For Cd3Te2Se (C222), the task is to find the biaxial strain in the (100) plane at which the volume per atom comes to 29.105 Å³, give or take 0.060 Å³. The runs were done with r2SCAN in VASP. Keep in mind that we can only run the calculations at -4.5, -3, -1.5 and 0 %, so the answer has to be one of those settings.

At 0 %, the starting point, the result is 29.482 Å³. The current result is too high, and stretching a crystal usually gives it more volume. Putting those two together, the next setting to try was -3 %. It gave 28.715 Å³. A linear estimate from the last two runs suggests -1.5 %. I ran the nearest available setting, -1.5 %, and got 29.087 Å³. That is close enough to 29.105 Å³, so no further runs were needed.